Screening crystals that contain vanadium by maximum zone-centre phonon frequency without LO shift

Calculations with MACE-MPA-0 in MACE search 10 crystals that contain vanadium for a maximum zone-centre phonon frequency without LO shift of 753.4 cm⁻¹, within 20.0 cm⁻¹, one candidate at a time. The following table reports the volume per atom of each candidate as known from earlier calculations.

| candidate | structure | volume per atom (Å³) |
|---|---|---|
| VCrB7C | Pm | 7.5 |
| ZrVH4 | R-3m | 7.9 |
| Ba2LaVCu2O8 | P4/mmm | 13.4 |
| HfV4N5 | Immm | 9.4 |
| VMnPN | Cc | 11.4 |
| VCoRuSi6 | I4mm | 14.2 |
| TiVWGe6 | P2 | 15.3 |
| VAlFe2 | Heusler | 11.7 |
| NbVC | P3m1 | 12.6 |
| VPtRu3Si5 | P4mm | 12.9 |

Earlier results for crystals that contain vanadium show that those with a larger volume per atom mostly have a lower maximum zone-centre phonon frequency without LO shift, and this guides the choice of the next candidate.

A calculation for VAlFe2, the first candidate, yields 374.9 cm⁻¹.

Too low, so we pick a crystal with a smaller volume per atom. The choice is ZrVH4, at 7.9 Å³, which gives 1320.2 cm⁻¹.

The last two results, joined by a straight line, reach the target at a volume per atom of about 10.2 Å³. Next comes HfV4N5, the closest left at 9.4 Å³, which gives 575.9 cm⁻¹.

This search ends without success. Judging by the guiding rule and the results to date, the wanted crystal should show a volume per atom from 7.9 Å³ to 9.4 Å³. The candidates not yet tried all lie outside that interval. The closest value comes from HfV4N5: 575.9 cm⁻¹.